The aim is to find the number of layers that brings the minimum direct gap of SnS2 (CdI2 type) to 1.838 eV, with a tolerance of 0.008 eV. Runs were done with PBE in FLEUR MaX-R8.1. The structures used were not relaxed with the present method but had been relaxed earlier with PBE+D3(BJ). Apart from 1, 2, 3 and 5 layers, no settings are accessible to the runs.

A first calculation was made at 2 layers, giving 1.735 eV.

This is too low, and from one run the direction to go is not known, so a second run is made at 1 layer. It gives 1.835 eV.

This falls within the tolerance, so the search is complete after two runs.